Search among crystals of two elements for a target linear thermal expansion coefficient at 300 K

Candidates: 8 crystals of two elements. Wanted: a linear thermal expansion coefficient at 300 K of 12.5 ×10⁻⁶/K, allowing 0.9 ×10⁻⁶/K. Each is calculated in turn with PET-OMAD-S in UPET. From previous calculations, the shear modulus of each candidate is as follows.

| candidate | structure | shear modulus (GPa) |
|---|---|---|
| CuIr | P4/mmm | 82 |
| CO2 | P4_32_12 | 141 |
| NbW3 | P4/mmm | 98 |
| RbBr | rock salt | 7 |
| Si3Sn | R3m | 34 |
| ZnPt | P4/mmm | 67 |
| VB2 | P6/mmm | 234 |
| Na3Sb | P6_3/mmc | 13 |

Within crystals of two elements, earlier results suggest that a higher shear modulus mostly means a smaller linear thermal expansion coefficient at 300 K. Candidates picked with that in mind.

Started with NbW3. Its linear thermal expansion coefficient at 300 K comes out at 5.1 ×10⁻⁶/K. The value is too low, so the next pick has a lower shear modulus. ZnPt, with 67 GPa, gives 12.3 ×10⁻⁶/K. Match found: this is the crystal that was looked for. Search closed.